I searched for the share of Ti replaced by Cr that gives Ti8CN3 (C222) a density of 4.895 g/cm³, accepting a deviation of 0.070 g/cm³. All runs used PBE with SIESTA 5.4.2. Please keep in mind that only 0, 12.5, 75 and 100 % can be computed. Intermediate settings are not accessible.

At 0 %, the calculation gives 4.667 g/cm³. An extreme setting was used first, and the value it produced is too low. The remaining options are all on one side, so the next run is at 75 %, with the result 6.088 g/cm³.

A straight line through the last two runs reaches the target at about 12 %. The nearest available setting is 12.5 %, which gave 4.852 g/cm³. This meets the target within the tolerance. The search is complete after three runs.